### The pressure at which Si3SnO8 (Fmm2) reaches a chosen lattice parameter a

The task was to determine the pressure that brings the lattice parameter a of Si3SnO8 (Fmm2) to 5.4065 Å within 0.0020 Å. I used SevenNet-l3i5 in SevenNet 0.13.0 for this. Please keep in mind that the runs are restricted to 0, 1, 2, 3 and 4 GPa.

I began at 0 GPa, which gave 5.4420 Å. It is known that pressure usually shortens the lattice parameters. As the value was too high, the next run used 1 GPa, and the result was 5.4313 Å.

A linear estimate based on the last two runs gives about 3.3 GPa, so I took the nearest available setting, 3 GPa. It gave 5.4129 Å. On a straight line through the two latest runs, the target falls at about 3.7 GPa. The run at 4 GPa, the closest available, gave 5.4052 Å. With this result the target is met within the tolerance, after four runs.

The runs described above are listed below in the order in which they were made.

```
pressure (GPa)   a (Å)
0               5.4420
1               5.4313
3               5.4129
4               5.4052
```